# Tuning the mean nearest-neighbour distance of Nb2Si3C5 (R3m) by strain along [0001] under uniaxial stress

We looked for the strain along [0001] under uniaxial stress at which Nb2Si3C5 (R3m) has a mean nearest-neighbour distance of 1.9257 Å, to within 0.0008 Å, using PET-OMAD-S in UPET. Calculations could be set up at -2, -1, 0, +1 and +2 % and at no other settings.

The first run, at 0 %, gave 1.9362 Å.

Because stretching a crystal usually moves its atoms apart and the last result was too high, the next setting followed directly: -1 %. Its run gave 1.9316 Å.

Drawing a straight line through the last two results put the target near -2.3 %. The closest setting we could use was -2 %. It gave 1.9261 Å.

The value was within the tolerance, so we stopped after three runs.